The question is simple to state: what strain along [100] under uniaxial stress gives MoO3 (P2_1/m) a density of 4.823 g/cm³, to within 0.006 g/cm³? Calculations with r2SCAN+rVV10 in VASP provide the answer. For this question, I am limited to -3, -1.5, 0, +1.5 and +3 %.

My first run is at 0 %. The result is 4.858 g/cm³.

My result is too high at this point. Since stretching a crystal usually lowers its density, the next setting should be +1.5 %. It gives 4.825 g/cm³. With this I have reached 4.823 g/cm³ within the tolerance, after two runs in all.